A search was undertaken among 10 crystals of space group P-6m2 for a mean nearest-neighbour distance of 2.6948 Å, within 0.0300 Å. Candidates are treated individually, with PBEsol in VASP 6.6.1. Each candidate's mean atomic mass, known beforehand, is given in the following table.

```
candidate   mean atomic mass (u)
Rh3Mo                     101.17
Cs2YAsSe                  101.72
Mg2MoIN2                   49.91
Ba2Sc2As2C                 75.20
Sc2MoN2O2                  35.12
YHSe                       56.30
Ti6ZnSn                    58.91
RhRu7                     101.30
VWC2                       64.70
Co2Pd2SiGe                 71.90
```

The choice among the candidates draws on earlier results for crystals of space group P-6m2, in which those with a higher mean atomic mass mostly also have a larger mean nearest-neighbour distance.

The search started from Co2Pd2SiGe, for which the calculated mean nearest-neighbour distance is 2.4292 Å. The last result is too low, so a crystal with a higher mean atomic mass was taken next: Rh3Mo, with a mean atomic mass of 101.17 u. It gave 2.6693 Å. The result matches the target of 2.6948 Å, so this is the crystal that was looked for.